The task: find the biaxial strain in the (001) plane at which AlSb (zinc blende) has a density of 4.13 g/cm³, to within 0.01 g/cm³. Each run is a PBE calculation in GPAW 26.7.0. The choice is limited to -3.6, -2.4, -1.2 and 0 %, the only settings at which runs can be made.

At 0 %, the first result is 4.11 g/cm³. So far the result is too low. We know that stretching a crystal usually lowers its density, so we move to −1.2 % and get 4.16 g/cm³. No setting hits the target. The neighbours −1.2 % and 0 % give results on either side of 4.13 g/cm³, but neither is within the tolerance. The closer one is 0 %, with 4.11 g/cm³. A straight line between the two reaches 4.13 g/cm³ at about −0.5 %.